Of 12 crystals that contain tantalum, the aim was to identify one with a mean nearest-neighbour distance of 2.18 Å, to within 0.02 Å. The mean nearest-neighbour distance was obtained with r2SCAN in the unnamed plane-wave code, candidate by candidate.

The table below gives the mean atomic mass of every candidate, which was known beforehand.

| candidate | structure | mean atomic mass (u) |
|---|---|---|
| SrCaTa2O6 | I-42m | 58.6 |
| HfTaNb2N4 | P4mm | 75.2 |
| TaNbW2S8 | Pm | 74.8 |
| KNaTa2Se6 | P4/mmm | 89.8 |
| TaAlCN | P3m1 | 58.5 |
| Ta3NiSi4 | Pm | 89.2 |
| Ti2TaPd3Ge3 | Amm2 | 90.4 |
| TiTa2NbGe4 | I-4m2 | 99.1 |
| TaGaO4 | I-4m2 | 52.4 |
| HfTa5C6 | P-3m1 | 96.3 |
| TiTaNb2C4 | P4mm | 57.8 |
| Ta3Nb4VC6N2 | Cm | 66.6 |

Previous results for crystals that contain tantalum indicated that the mean atomic mass and the mean nearest-neighbour distance mostly rose together, with a higher mean atomic mass usually meaning a larger mean nearest-neighbour distance. This informed the selection. For the first candidate, KNaTa2Se6, the calculation gave a mean nearest-neighbour distance of 2.74 Å. The value exceeded the target, and TaGaO4, whose mean atomic mass of 52.4 u was lower, was calculated next. It gave 1.97 Å. The last two results, joined by a straight line, pointed to a mean atomic mass of about 62.6 u. The nearest remaining candidate, Ta3Nb4VC6N2 with 66.6 u, gave 2.19 Å. It was thus the crystal the search had aimed at, and no further candidates were examined.